Selecting from crystals that contain molybdenum a crystal with a wanted formation energy

Exercise: which of 10 crystals that contain molybdenum has a formation energy of -0.927 eV/atom, within 0.030 eV/atom? The formation energy is calculated with LDA in GPAW, one candidate at a time.

The mean atomic mass of each candidate is already known:

```
candidate   structure  mean atomic mass (u)
HfMoPC           P3m1                  79.4
ZrMoCN           P3m1                  53.3
WMo3N4          P-3m1                  66.0
NiMo3      Cu3Au type                  86.6
W3Mo            Fm-3m                 161.9
AlCo6Mo        P4/mmm                  59.6
W2MoSn6          C222                 130.7
NbMo             R-3m                  94.4
TaWMoP3          P3m1                  92.3
HfMoC            P3m1                  95.5
```

Use the trend found earlier for crystals that contain molybdenum: a higher mean atomic mass mostly means a higher formation energy. The first candidate is WMo3N4, with a formation energy of -0.783 eV/atom. To bring the value down, we choose a lower mean atomic mass. ZrMoCN has 53.3 u and gives -0.944 eV/atom. This is the crystal sought, found after two runs.